## The effective electron mass across crystals of space group F-43m: finding a match

The task is to find, among 10 crystals of space group F-43m, a crystal whose effective electron mass is 0.468 mₑ to within 0.050 mₑ. Each candidate is calculated in turn with PBE, using Quantum ESPRESSO. The structures entering these calculations come from an earlier relaxation with PBEsol.

The table below lists the band gap of every candidate, taken from earlier calculations.

```
candidate   band gap (eV)
NaIn5S8              0.47
CsKInAgCl6           0.89
RbKAlAgF6            3.13
CsKAgSbCl6           1.20
ZrSi4GeN8            2.92
RbKPtCl6             1.80
LaTiAlGeO6           2.62
LaTiAlSnO6           2.01
Mg4SiPbO8            1.80
TiSiO4               4.14
```

We can guide the search with a trend seen in earlier results for crystals of space group F-43m: where the band gap is larger, the effective electron mass is mostly larger as well. Our first choice is Mg4SiPbO8. Its effective electron mass is 0.253 mₑ. Since we are below the target, the next candidate should have a larger band gap. We choose LaTiAlGeO6, whose band gap is 2.62 eV, and get 0.441 mₑ. This is the crystal we wanted, found after two runs.